The question was at which pressure the change in volume per atom of ZnSnO2 (P4mm) reached -9.1 %, within 0.4 %. It was answered with PBE+D3(BJ) calculations in VASP. Runs were available for 1, 2, 3 and 4 GPa, and only for these.

At 1 GPa, the starting point, the result was -3.5 %. The value from the first run was too high. That run had used an extreme setting, so all remaining settings lay on one side of it, and 3 GPa came next, giving -8.3 %. The last step went the right way but not far enough, so 4 GPa, further on, was run next. It gave -10.1 %. The search ended without a setting within the tolerance. Settings 3 GPa and 4 GPa, which were neighbours, gave results on either side of -9.1 %. 3 GPa came closest with -8.3 %. Linear interpolation between them placed the target at about 3.4 GPa.